# Finding the biaxial strain in the (0001) plane that gives NbWTeS3 (P3m1) the wanted density

For NbWTeS3 (P3m1), we search for the biaxial strain in the (0001) plane that gives a density of 7.078 g/cm³ within 0.030 g/cm³, calculating each setting with PBE+D3(BJ) in VASP 6.6.1. Keep in mind that calculations are available only at -3, -1.5, 0, +1.5 and +3 %, so the answer has to be one of these settings.

Starting at +3 %, we find 6.943 g/cm³. So far the result is too low. Recall that stretching a crystal usually lowers its density. Following that, we try +1.5 % next and obtain 7.096 g/cm³. The result lies within the tolerance, and we are done. An interpolation between the calculated points puts the exact value of 7.078 g/cm³ at roughly +1.68 %.